## Strain along [111] under uniaxial stress required for a given mean nearest-neighbour distance of Ge (diamond)

For Ge (diamond), the strain along [111] under uniaxial stress was sought at which the mean nearest-neighbour distance equals 2.504 Å to within 0.001 Å, using the unnamed plane-wave code with PBE. Calculations are available only at 0, +1, +2 and +3 %.

The search was started at 0 %, where a value of 2.495 Å was obtained. As the result is too low and stretching a crystal usually moves its atoms apart, the search was moved accordingly. With +2 %, 2.500 Å was obtained. From a straight line through the last two points, the target is expected at approximately +3.6 %, so the nearest available setting, +3 %, was used next, giving 2.503 Å. This lies within the tolerance, and the search was completed.